# Share of Na replaced by Li and the lattice parameter a of Na (bcc)

We seek the share of Na replaced by Li at which Na (bcc) has a lattice parameter a of 3.9391 Å, within 0.0400 Å. The answer comes from PBEsol calculations in GPAW. The available settings are 0, 37.5, 87.5 and 100 %. No others can be used.

The first run, at 87.5 %, gives 3.5478 Å. The result falls short of the target. We need a second point to find the direction. At 37.5 % we get 3.9266 Å. This matches the target within the tolerance, so the search ends after two runs.